# Selection from crystals that contain titanium by shear modulus

The task is to find, among 11 crystals that contain titanium, a crystal with a shear modulus of 150 GPa, within 4 GPa. Candidates are calculated one at a time with PET-OMAD-S in UPET.

For each candidate, the mean nearest-neighbour distance from previous calculations is given in the table below.

| candidate | structure | mean nearest-neighbour distance (Å) |
|---|---|---|
| TiWSeS | P3m1 | 2.45 |
| TiVSi3Ge | C2 | 2.51 |
| Li2TiMoO6 | R3 | 1.86 |
| TiAl2WSn2 | Cc | 2.70 |
| TiNbC2 | P2/m | 2.17 |
| ZrTi2C3 | I4/mmm | 2.13 |
| ZrTiN2 | P4/mmm | 2.20 |
| ZrTi2CN2 | I4/mmm | 2.10 |
| TiTaSi3Ge | C2 | 2.55 |
| Hf4Ti3N7 | C2/m | 2.15 |
| TiSi | Cmmm | 2.63 |

In earlier results for crystals that contain titanium, the shear modulus is mostly lower when the mean nearest-neighbour distance is larger. This relation is used to select the next candidate.

The calculation for TiSi, chosen first, gives a shear modulus of 50 GPa. This is below the target, so the next candidate has a smaller mean nearest-neighbour distance: ZrTi2CN2, with a mean nearest-neighbour distance of 2.10 Å. It gives 158 GPa. The linear estimate from the last two results is a mean nearest-neighbour distance of about 2.14 Å. Hf4Ti3N7, with 2.15 Å, is the nearest remaining candidate. Its result is 153 GPa. This crystal therefore meets the criterion, and the search stops after three runs.